Adjustment of the static permittivity of Ca2SiO4 (I4/mmm) by variation of the biaxial strain in the (100) plane

The static permittivity of Ca2SiO4 (I4/mmm) is to be brought to 16.1, within 0.1, by choice of the biaxial strain in the (100) plane. Runs at several settings are calculated with PBEsol in the unnamed code. Runs may be carried out at -1, 0, +1 and +2 %, and at no other settings.

At +1 %, a value of 16.9 is found in the first run. The value is too high. Since the direction is not yet known, -1 % is tried next, and 15.6 is obtained. The last two runs are joined by a straight line, which meets the target at about -0.2 %. The nearest setting, 0 %, gives 16.1. The result lies close enough to the target, and no further runs are needed. In total, three runs were made.